# Finding the share of Cs replaced by Rb at which CsI (CsCl type) has a desired band gap

Calculations with r2SCAN+D3(BJ) in VASP were used to locate the share of Cs replaced by Rb at which the band gap of CsI (CsCl type) came to 4.587 eV, within 0.020 eV. Only the settings 0, 33.3, 66.7 and 100 % were available for the calculations.

The starting point was 100 %, with a result of 4.241 eV. An extreme setting was used first, and its result was too low. This left settings on one side only. Of these, 66.7 % was calculated next, with a result of 4.320 eV. Since the last change was in the correct direction but too small, we continued to 33.3 % and obtained 4.434 eV. The previous step moved toward the target without reaching it. A run further along, at 0 %, yielded 4.598 eV. The result was accordingly accepted as matching the target of 4.587 eV, and the search was stopped.